Adjustment of the volume per atom of AlN (wurtzite) by variation of the share of N replaced by P

It is to be determined at which share of N replaced by P a volume per atom of 12.032 Å³ ± 0.500 Å³ is obtained for AlN (wurtzite). PBE calculations are run in ABINIT for this. Runs may be carried out at 0, 16.7, 66.7, 83.3 and 100 %, and at no other settings.

A starting run at 83.3 % yields 18.678 Å³.

The value is too high. Since the direction is not yet known, 16.7 % is tried next, and 11.939 Å³ is obtained. Since the tolerance is satisfied, the search stops at this point, after two runs.